The task is to find, among 10 crystals that contain selenium, one with a Young's modulus within 1.0 GPa of 55.2 GPa. Each candidate requires a separate PBE+D3(BJ) calculation in CP2K.

The table lists the volume per atom of each candidate as obtained in earlier calculations.

```
candidate           volume per atom (Å³)
GaInSeS (P-6m2)                     25.4
AlInSe3 (P6_3/mmc)                  24.3
Ga2TeSe (P-3m1)                     27.7
SnSe2 (Fd-3m)                       27.0
Cd4TeSe3 (P-43m)                    30.5
Cd6Te4SeS (P3)                      32.1
SnSeS (Imma)                        25.2
GaCu2BSe4 (I-4)                     19.4
Mg2SeS (R3m)                        24.6
ZnSe (wurtzite)                     22.9
```

For crystals that contain selenium, earlier results indicate that the Young's modulus is mostly lower where the volume per atom is larger. The search uses this as a guide. The first candidate is AlInSe3, with a Young's modulus of 58.4 GPa. The result exceeds the target. The next candidate has a larger volume per atom: SnSeS (25.2 Å³), giving 61.3 GPa. The result for SnSeS runs counter to the expected trend and moves away from the target, which shows that more than the volume per atom is involved. Further candidates are calculated. Since the value lies above the target, SnSe2 is chosen for its larger volume per atom of 27.0 Å³. It yields 54.9 GPa. This is the crystal sought. The search is complete after three runs.